## Hf2GeN4 (I-42d) with the strain along [001] under uniaxial stress varied to match a required transverse strain

The exercise asked at which strain along [001] under uniaxial stress the transverse strain of Hf2GeN4 (I-42d) reached -0.56 %, within 0.06 %. Calculations with r2SCAN+D3(BJ)-ATM+SOC in the unnamed code were used to answer it. The available settings were -2.4, -1.2, +1.2 and +2.4 %, and no calculations were made between or beyond them.

We began at -1.2 % and obtained 0.29 %.

The result so far was too high. Since a crystal that is stretched in one direction usually shrinks across it, the next run used +2.4 %, which gave -0.56 %.

With the result inside the tolerance around the target of -0.56 %, the search finished after two runs.